Question: at which share of O replaced by S does ScBO3 (R-3c) reach a volume per atom of 13.65 Å³, to within 0.50 Å³? The answer comes from PBE calculations run in the unnamed code. Keep in mind that results exist only at 0, 33.3, 66.7, 83.3 and 100 %.

The search begins at 66.7 %, with a result of 15.05 Å³.

This is too high. A single run can't tell us which way to move, so the next run is at 33.3 %, giving 12.69 Å³.

This search has no setting that works. The target of 13.65 Å³ sits between the results for 33.3 % and 66.7 %, which are next to each other among the available settings, and neither is close enough. Of the two, 33.3 % comes nearest with 12.69 Å³. A linear interpolation gives about 47 % for the target.